One candidate at a time, PET-OMAD-S calculations in UPET 0.3.1 give the transverse speed of sound of 8 crystals with the bcc structure until one reaches 1.214 km/s, within 0.070 km/s.

Known from earlier calculations, the volume per atom values of the candidates are as follows.

| candidate | volume per atom (Å³) |
|---|---|
| W | 15.705 |
| Sb | 25.939 |
| Ta | 17.665 |
| Nb | 17.541 |
| Mo | 15.332 |
| Tl | 28.488 |
| Ba | 58.143 |
| Cr | 11.101 |

Earlier results for crystals with the bcc structure show that a larger volume per atom mostly goes with a lower transverse speed of sound. This guides the choice. Starting with Tl gives 0.689 km/s. Too low. A crystal with a smaller volume per atom comes next: Ta, at 17.665 Å³. It gives 1.230 km/s. The search ends here, after two runs. This crystal is the one sought.